To find where the volume per atom of Cd2SeS (R3m) comes to 26.35 Å³, within 0.20 Å³, we vary the share of S replaced by Te and calculate each setting with Stillinger-Weber in LAMMPS 22 Jul 2025. We can compute the crystal only at 0, 25, 50, 75 and 100 %.

The first run, at 50 %, gives 28.41 Å³.

We are above the target but cannot yet tell which way to move, so the next run uses 100 % and returns 30.73 Å³.

Fitting a straight line to the last two runs, we expect the target at about 6 %. The run at 0 %, the nearest setting, returns 26.23 Å³.

This result lies close enough to the target of 26.35 Å³, and the search ends after three runs.